**Finding the share of Al replaced by Ga for a target formation energy in BaCaAl8 (Cmmm)**

We look for the share of Al replaced by Ga at which BaCaAl8 (Cmmm) has a formation energy of -0.3900 eV/atom. A deviation of up to 0.0090 eV/atom is accepted. The calculations use PBE in ABINIT. Calculations are available only at 0, 12.5, 50, 75 and 100 %.

At 50 %, the first run gives -0.3452 eV/atom. The first value lies above the target. One run cannot tell which way to move. A second run at 0 % gives -0.2096 eV/atom. A straight line through the two latest runs suggests about 67 %. The run is made at 75 %, the closest available setting. It gives -0.3629 eV/atom. A straight line through the last two runs reaches the target at about 88 %. The nearest available setting is 100 %. It gives -0.3938 eV/atom. The result lies within the tolerance. The search took four runs in total.

The following table collects every run described so far. The rows follow the order of the calculations.

```
share replaced (%)  formation energy (eV/atom)
50                                     -0.3452
0                                      -0.2096
75                                     -0.3629
100                                    -0.3938
```